We look for the pressure that gives WSi2 (I4/mmm) a c-axis product of resistivity and mean free path of 37.202 ×10⁻¹⁶ Ω m², within 0.090 ×10⁻¹⁶ Ω m². Each run is a PBEsol calculation in Quantum ESPRESSO 7.5. Runs were possible at a fixed set of settings only. These were 0, 2, 4 and 6 GPa.

A first calculation at 0 GPa gives 39.026 ×10⁻¹⁶ Ω m².

The search began at an extreme setting. The result came out too high. Only settings on one side can bring it down, so 4 GPa is next. The new value is 37.774 ×10⁻¹⁶ Ω m².

Fitting a straight line to the last two runs gives about 5.8 GPa. So the next run is at 6 GPa. It gives 37.144 ×10⁻¹⁶ Ω m².

That is within the tolerance, and the search ends.